### Searching among crystals of three elements for a given band gap

Among 9 crystals of three elements, we look for one whose band gap is 2.54 eV, to within 0.20 eV. Each candidate is calculated in turn with PW91, using GPAW. The structures used here are not relaxed with the present method but had been relaxed earlier with LDA.

The mean atomic mass is already known for all candidates. It is listed in the following table.

| candidate | structure | mean atomic mass (u) |
|---|---|---|
| GaIn3Se4 | I-42m | 91 |
| SiPb2N4 | Pm | 71 |
| GaIn3Te4 | I-42m | 116 |
| SiSe2O6 | P2_1/c | 31 |
| LaLuO3 | P3m1 | 72 |
| Ge2SiN4 | Pm | 33 |
| GaIn3S4 | I-42m | 68 |
| Ga3AsP2 | P3m1 | 58 |
| SiGeO4 | P-42_1m | 27 |

Among crystals of three elements, a higher mean atomic mass has mostly gone together with a smaller band gap in earlier results, and the search makes use of this.

For GaIn3Se4, the first candidate, the calculation gives a band gap of 0.00 eV. Since the value is too low, the next candidate is Ga3AsP2, with a lower mean atomic mass of 58 u. Its result is 1.41 eV. To bring the value up, we move to a lower mean atomic mass and take Ge2SiN4, at 33 u. The calculation gives 3.20 eV. At this point the search ends without a match. The results so far, together with the rule that guided the search, indicate that the crystal we want should have a mean atomic mass between 33 u and 58 u. None of the untried candidates falls in that range. The closest result came from Ge2SiN4, at 3.20 eV.